For Ga2InN3 (P-3m1), runs with PBE in VASP were used to locate the strain along [11-20] under uniaxial stress that gives a uniaxial stress of -4.029 GPa ± 0.600 GPa. Results exist for the settings -2, -1, +1 and +2 % only. Intermediate settings were not computed.

The search begins at -1 %, where the result is -2.653 GPa.

As more stretching needs more tensile stress, and the value obtained so far was too high, the search continued with -2 %. The result was -5.471 GPa. Between the adjacent settings -2 % and -1 % the result passes -4.029 GPa, but neither setting gives a value within the tolerance. The best available is -1 %, which gives -2.653 GPa. Interpolating linearly between the two suggests that the target would be reached near -1.5 %.